## Finding the biaxial strain in its plane that gives CoBrCl (single layer) the wanted mean nearest-neighbour distance

At which biaxial strain in its plane does the mean nearest-neighbour distance of CoBrCl (single layer) reach 2.497 Å, within 0.001 Å? I answer this question with PW91 calculations in VASP. The settings at which I am able to carry out runs are 0, +0.5, +1 and +1.5 %.

The first run, at 0 %, gives 2.483 Å. My result is too low at this point. Since stretching a crystal usually moves its atoms apart, the next setting should be +0.5 %. It gives 2.487 Å.

A straight line through the last two runs reaches the target at about +1.75 %. The nearest setting available is +1.5 %, which gives 2.497 Å. That is close enough to the target of 2.497 Å, and I stop after three runs.